Target: an ionisation energy of 7.37 eV, within 0.10 eV, among 9 films with (001) faces. Each candidate is calculated separately with r2SCAN in VASP 6.6.1. The mean nearest-neighbour distance of each candidate, known from earlier calculations, is listed below.

| candidate | crystal structure | film | mean nearest-neighbour distance (Å) |
|---|---|---|---|
| ZrGeO4(001) | I4_1/a | 5.3 Å | 1.83 |
| SrS(001) | rock salt | 9.0 Å | 2.99 |
| AgReO4(001) | I4_1/a | 5.7 Å | 1.86 |
| TaNO(001) | C2/m | 6.4 Å | 1.93 |
| SnO2(001) | Pbcn | 7.9 Å | 2.02 |
| CaCl2(001) | Pnnm | 8.2 Å | 2.65 |
| Pb3TeSe2(001) | Immm | 13.2 Å | 2.94 |
| TlI(001) | – | 8 Å, Tl at the surface | 3.19 |
| BaBr2(001) | Pnma | 19.7 Å | 3.25 |

Trend for films with (001) faces from earlier results: larger mean nearest-neighbour distance, mostly lower ionisation energy. The search follows this trend. The first candidate is SrS(001). Its ionisation energy comes out as 4.72 eV. The value is below the target. The next candidate, ZrGeO4(001), has a smaller mean nearest-neighbour distance (1.83 Å) and gives 7.71 eV. By a linear estimate, the target corresponds to a mean nearest-neighbour distance of roughly 1.96 Å. Of those left, TaNO(001), at 1.93 Å, is the closest and yields 6.25 eV. Linear estimate from the last two points: target at a mean nearest-neighbour distance of about 1.85 Å. Closest remaining candidate: AgReO4(001), at 1.86 Å. Result: 7.32 eV. With a deviation from 7.37 eV inside the tolerance, this crystal is the one sought.